Among 16 crystals that contain zirconium, a crystal with a minimum direct gap of 2.08 eV, within 0.09 eV, is sought. Each candidate is calculated in turn with PBE using CP2K. Prior to these calculations, the structures were relaxed with PBE+D3(BJ).

The candidates and their known mean atomic mass are as follows.

\begin{tabular}{lr}
\hline
candidate & mean atomic mass (u) \\
\hline
Zr2Hf3S10 (C2/m) & 69.23 \\
BaZrI2O2 (P4mm) & 85.73 \\
ZrPbI2O2 (P4mm) & 97.37 \\
ZrPtSe2S2 (P2/m) & 84.73 \\
CaZrI2O2 (P4mm) & 69.52 \\
ZrHfS6 (Pm) & 57.76 \\
ZrHfSe2S2 (Cm) & 81.96 \\
ZrSn4Se10 (P-3m1) & 90.38 \\
Sr2ZrGeO6 (Pmm2) & 43.51 \\
ZrTe2O8 (P-3m1) & 43.13 \\
ZrHf3S8 (P2/m) & 73.60 \\
ZrTiI8 (P2) & 115.43 \\
SrZrI2O2 (P4mm) & 77.44 \\
ZrTiO4 (P-3m1) & 33.85 \\
ZrHf2S6 (R-3) & 71.17 \\
ZrMoTeO8 (P3m1) & 40.25 \\
\hline
\end{tabular}

The choice of candidates follows a trend seen in earlier results for crystals that contain zirconium, where a higher mean atomic mass mostly goes with a smaller minimum direct gap.

The first candidate is BaZrI2O2, with a calculated minimum direct gap of 1.85 eV. The result is too low. The next candidate, SrZrI2O2, has a lower mean atomic mass (77.44 u) and gives 2.13 eV. This lies inside the tolerance, which identifies this crystal as the one sought.